Which of the 12 crystals of space group Cm has a formation energy of -0.5569 eV/atom, give or take 0.0500 eV/atom? I checked one candidate at a time with rev-vdW-DF2 calculations in VASP.

Here is the volume per atom for each candidate, taken from earlier calculations:

| candidate | volume per atom (Å³) |
|---|---|
| W4Te7Se | 24.9 |
| Nb4TeSe4S3 | 21.8 |
| VWS4 | 17.3 |
| PtWTe4 | 26.2 |
| ZnSnO2 | 14.6 |
| ZnPbS2 | 24.7 |
| WMoN3F3 | 15.6 |
| HfAg2SnO4 | 13.3 |
| Bi2Sb2Te5S | 32.4 |
| B5SbN6 | 11.4 |
| ZnSn3O4 | 16.6 |
| CdNiGe2O4 | 12.4 |

For crystals of space group Cm, previous results suggest that the volume per atom and the formation energy mostly rise together. Candidates with a larger volume per atom should therefore have a higher formation energy, and I chose on that basis.

WMoN3F3 came first and gave -1.1176 eV/atom. That is too low, so the next candidate needed a larger volume per atom: Nb4TeSe4S3, with 21.8 Å³. It gave -0.9388 eV/atom. Since the result was too low, I moved to a crystal with a larger volume per atom, PtWTe4 (26.2 Å³), and got -0.0785 eV/atom. A linear estimate from the last two results gives a volume per atom of about 23.8 Å³. The nearest candidate still left was ZnPbS2 (24.7 Å³), which gave -0.5709 eV/atom. This one fits, and the search ended after four runs.